We searched 10 point defects in crystals that contain aluminium for one with a maximum gap near the Fermi level of 1.2 eV (within 0.1 eV). Candidates were calculated one after another with PBEsol in the unnamed plane-wave code. Each candidate's distance to the site's neighbours had been calculated earlier. These values are given below.

```
candidate   crystal structure                                                              defect  mean distance to neighbours (Å)
NbAlO4                   C2/m                                          Cd-doped, cell of 36 atoms                           2.1553
Al8SbAs7                   C2                                                            7.14% Sn                           2.6270
AlInO3                    R32                                          Cl-doped, cell of 40 atoms                           2.3564
AlGa3In4N8                 Cm                                          Pb-doped, cell of 32 atoms                           2.2537
Sr2TaAlO6               Fm-3m                                          Zn-doped, cell of 40 atoms                           1.9873
Mg2AlAgS4               I-42m                                          Zn-doped, cell of 40 atoms                           2.3373
AlGaInP3                 P3m1  Cd-doped, +1% biaxial strain in the (0001) plane, cell of 24 atoms                           2.5058
Al3GaO6                    Cm                                           H-doped, cell of 40 atoms                           2.1367
GaAlN2                   P3m1                                           C-doped, cell of 48 atoms                           1.9554
Al2CuAgTe4              I-42m                                          Zn-doped, cell of 32 atoms                           2.6311
```

Earlier results had shown that, for point defects in crystals that contain aluminium, the distance to the site's neighbours and maximum gap near the Fermi level mostly move in opposite directions, a larger distance to the site's neighbours going with a smaller maximum gap near the Fermi level. This informed the choice.

For Cd-doped NbAlO4, the first candidate, the result was 3.0 eV.

Since the result was too high, we chose Cd-doped AlGaInP3, with a larger distance to the site's neighbours (2.5058 Å). Its result was 0.8 eV.

This was too low, so a crystal with a smaller distance to the site's neighbours came next: Cl-doped AlInO3, whose distance to the site's neighbours is 2.3564 Å. It gave 2.2 eV.

Between 2.3564 Å and 2.5058 Å was where the distance to the site's neighbours of the wanted crystal should have been, according to the search rule and the results collected. When the search ended, no candidate left untried had a distance to the site's neighbours in that range. The result nearest to it came from Cd-doped AlGaInP3, at 0.8 eV.